# A crystal with a set ionisation energy, sought among films that contain aluminium

Among 12 films that contain aluminium, we seek one with an ionisation energy of 4.523 eV (within 0.100 eV). Candidates are calculated singly, with PBEsol in VASP, until one meets this. The table below lists the band gap of each candidate, taken from earlier calculations.

```
candidate           crystal structure                     film  band gap (eV)
AlGaBi2(11-20)                   P3m1                    8.9 Å           0.61
ScAlN2(110)                    P4/mmm                   10.7 Å           1.21
Sc2AlN3(001)                     Immm                   18.3 Å           0.56
AlIn3P4(11-20)                   P3m1                    4.1 Å           2.00
AlInO3(100)                      C2/m                   12.6 Å           2.54
Al3In2As5(100)                   Imm2                    4.1 Å           1.75
Al2GaP2N(100)                    Imm2                    3.6 Å           1.23
Y3AlO6(0001)                        –  10 Å, Al at the surface           4.05
Al2Ga2SbAs3(11-20)                R3m                   10.2 Å           0.47
AlIn2SbP2(100)                   Imm2                    8.4 Å           0.92
Al2SbP(11-20)                    P3m1                   12.3 Å           0.80
GaAlP2(100)                    Pmn2_1                    5.8 Å           1.10
```

Since earlier results for films that contain aluminium show the ionisation energy mostly to be higher when the band gap is larger, the candidates are chosen with this in mind. First, Y3AlO6(0001) is calculated, giving 6.251 eV. As the result lies above the target, the next choice is AlIn3P4(11-20), with a smaller band gap of 2.00 eV. It gives 5.707 eV. Since the value exceeds the target, the next candidate should have a smaller band gap. This is AlGaBi2(11-20), at 0.61 eV, which yields 4.457 eV. This crystal is therefore the one we were looking for, and no further candidates need checking.